## Finding a target density among crystals that contain tantalum

I looked among 13 crystals that contain tantalum for a density of 17.724 g/cm³, within 0.400 g/cm³. The density was calculated for one candidate after another, with PBE in VASP 6.6.1. The mean atomic mass of each candidate is already known and is listed below.

| candidate | mean atomic mass (u) |
|---|---|
| TaVSe5 (C2/m) | 89.54 |
| Ca2TaSbO6 (P4/mmm) | 47.89 |
| Ta2NbC3 (P-6m2) | 81.81 |
| Ta2S5 (P2/m) | 74.60 |
| ScTaN2O (Cmmm) | 53.98 |
| Li4Ta3NbO12 (R3) | 42.78 |
| TaCoSb (half-Heusler) | 120.55 |
| TaBiS4 (Cmmm) | 86.36 |
| Ta2Al4CuPt (Cmmm) | 91.06 |
| Ta2SbPS2 (Cm) | 96.46 |
| TaW (P4/nmm) | 182.39 |
| Ta12AlAgPt2 (P2/m) | 168.53 |
| BaSrHfTaO6 (F-43m) | 68.04 |

Among crystals that contain tantalum, earlier results show that those with a higher mean atomic mass mostly have a higher density. I used this to guide the choice. I started with Ta12AlAgPt2, which gives 15.883 g/cm³. Since the result is too low, the next candidate has a higher mean atomic mass. I chose TaW (182.39 u), which gives 17.727 g/cm³. So this is the crystal that the search was meant to find, reached after two runs.